The question here is which strain along [110] under uniaxial stress brings the mean nearest-neighbour distance of GaSb (zinc blende) to 2.6768 Å, within 0.0007 Å. We answer it with PBE calculations in GPAW 26.7.0. Results can be obtained for -1.5, -0.75, 0, +0.75 and +1.5 % and nothing in between.

At 0 %, the first calculation comes out at 2.6892 Å. The value so far is too high. Since stretching a crystal usually moves its atoms apart, the next setting to try is -0.75 %, which gives 2.6835 Å. Drawing a straight line through the last two results puts the target near -1.63 %. We take -1.5 %, the closest setting on offer, and get 2.6769 Å. With this result inside the tolerance, the search is complete after three runs.